**Targeting a given density within crystals of space group Fm-3m**

Among 12 crystals of space group Fm-3m, we seek one whose density is 3.7 g/cm³ within 0.2 g/cm³, calculating candidates one by one with PBE in VASP 6.6.1.

Known values of mean atomic mass for the candidates are as follows.

| candidate | mean atomic mass (u) |
|---|---|
| Si3Ge | 39.2 |
| LiPS3 | 26.8 |
| MgGaTl2C6N6 | 41.2 |
| BaBe3 | 41.1 |
| SnH2 | 40.2 |
| HfO3 | 56.6 |
| Ag3F | 85.7 |
| ZnS7 | 36.2 |
| YCu6ClO8 | 39.6 |
| Sr3Bi | 118.0 |
| Y3Ge6S | 73.5 |
| La3N | 107.7 |

Earlier results show a trend among crystals of space group Fm-3m: the mean atomic mass and the density mostly rise together, so a higher mean atomic mass points to a higher density. The candidates are chosen accordingly. For SnH2, the first candidate, the result is 4.3 g/cm³. Since the result exceeds the target, the next choice is ZnS7, whose mean atomic mass of 36.2 u is lower. It yields 3.6 g/cm³. This crystal is the one sought, which ends the search after two runs.